Target: a volume per atom of 12.482 Å³ for HfO2 (rutile), within 0.020 Å³. Calculations with rSCAN in VASP 6.6.1 search over biaxial strain in the (001) plane. Runs can be made at -0.8, 0, +0.8 and +1.6 % and at no other settings.

The first run, at +1.6 %, gives 12.620 Å³. The current value is too high. As stretching a crystal usually gives it more volume, the search steps to 0 % and obtains 12.354 Å³. A straight line through the last two runs reaches the target at about +0.77 %. The nearest available setting, +0.8 %, gives 12.480 Å³. The result lies within tolerance, and the search is complete after three runs.